Among 10 point defects in crystals that contain selenium, which has a change in volume per atom of -2.75 %, within 0.20 %? To find out, we calculated the change in volume per atom of one candidate at a time with PBE+D3(BJ) in GPAW.

For each candidate, the distance to the site's neighbours is already known from earlier calculations, as listed below.

```
candidate  crystal structure                                             defect  mean distance to neighbours (Å)
Ga3InSe4                  Cm                                           8.33% Si                             2.43
Al4TeSeS2               P3m1                         Zn-doped, cell of 32 atoms                             2.42
NbWSeS3                 Pmm2                                            16.7% P                             2.44
Sn3Se4S2                P3m1                                             25% Bi                             3.03
NbSeS                  P-6m2                          I-doped, cell of 24 atoms                             2.82
ZrSe2              CdI2 type  25% Lu, +0.75% biaxial strain in the (0001) plane                             2.75
Ga2SeS                  P3m1                         Cd-doped, cell of 32 atoms                             2.52
ZnPbSeS                 P3m1                                             25% Al                             2.39
NbWTeSe3                P3m1                         Bi-doped, cell of 24 atoms                             2.96
WTeSe                 P6_3mc                          P-doped, cell of 24 atoms                             2.41
```

For point defects in crystals that contain selenium, earlier results indicate that the change in volume per atom is mostly larger where the distance to the site's neighbours is larger. The choice of candidates follows this trend.

The search begins with NbWSeS3 with 16.7% P. Its change in volume per atom is -0.71 %.

This is above the target, so we turned to ZnPbSeS with 25% Al, whose distance to the site's neighbours of 2.39 Å is smaller. Its result is -2.85 %.

With this result, the crystal is identified after two runs.